Among 15 crystals of space group P3m1 that contain sulfur, which one comes to a minimum optical phonon frequency of 20.21 cm⁻¹, within 3.00 cm⁻¹? To find out, MACE-MPA-0 calculations are run in MACE, one crystal at a time. The mean atomic mass of each candidate is already known and is listed below.

| candidate | mean atomic mass (u) |
|---|---|
| MgZn3Se2S2 | 55.31 |
| Zn3HgSeS3 | 71.49 |
| Zn5CdSeS5 | 56.55 |
| Cd6TeSe2S3 | 88.02 |
| CaTiSO2 | 30.40 |
| TiSnS | 66.21 |
| ZnPbSeS | 95.90 |
| Hg6SeS5 | 120.23 |
| Cd3TeSeS | 95.98 |
| LiAlS2 | 24.51 |
| Mg6TeS5 | 36.14 |
| Zn2BeHgS4 | 58.58 |
| Mg3Cu5SeS7 | 43.38 |
| Mg2Cd2TeS3 | 62.15 |
| ZnHgSeS | 94.25 |

The choice is guided by a trend seen earlier for crystals of space group P3m1 that contain sulfur. Those with a higher mean atomic mass mostly show a lower minimum optical phonon frequency.

The first candidate is Zn3HgSeS3, with a minimum optical phonon frequency of 33.35 cm⁻¹. The result is too high. We move to a crystal with a higher mean atomic mass, Cd6TeSe2S3 (88.02 u), which gives 20.72 cm⁻¹. Since this lies within the tolerance, the search ends with this crystal.